Sought: one of 14 crystals of space group R3m with a minimum optical phonon frequency of 164 cm⁻¹, within 6 cm⁻¹. Candidates are calculated one at a time with PET-MAD-S 1.6+D3(BJ) in UPET. The following table gives the known mean atomic mass of each candidate.

| candidate | mean atomic mass (u) |
|---|---|
| AlGa3TlN5 | 51 |
| Cd7Se2S5 | 79 |
| YSc2AlN4 | 33 |
| Ga5Sb2P3 | 69 |
| SiSnC2 | 43 |
| SiGeN2 | 32 |
| In2AsP | 84 |
| ScBiTeSe2 | 108 |
| Zn3Be2SeS4 | 42 |
| Cd3Hg2Se2S3 | 99 |
| VAlC2 | 25 |
| AlGa3TlAs5 | 82 |
| LiGaTeS | 59 |
| BiAsTe2Se | 124 |

Within crystals of space group R3m, earlier results show mean atomic mass and minimum optical phonon frequency mostly moving in opposite directions, a higher mean atomic mass with a lower minimum optical phonon frequency. This guides the search.

The search starts with ScBiTeSe2, which gives 44 cm⁻¹. The result lies below the target, so AlGa3TlN5 is tried next, as its mean atomic mass is lower (51 u). It gives 51 cm⁻¹. The value falls short of the target, so the next candidate has a lower mean atomic mass. VAlC2, at 25 u, gives 198 cm⁻¹. The last two results, joined by a straight line, suggest a mean atomic mass of about 31 u. The nearest candidate still available is SiGeN2 at 32 u. It gives 150 cm⁻¹. No crystal met the search. The wanted mean atomic mass, inferred from the results and the rule guiding the search, lies between 25 u and 32 u. No remaining candidate has a value in that range. The result nearest to it was SiGeN2's, 150 cm⁻¹.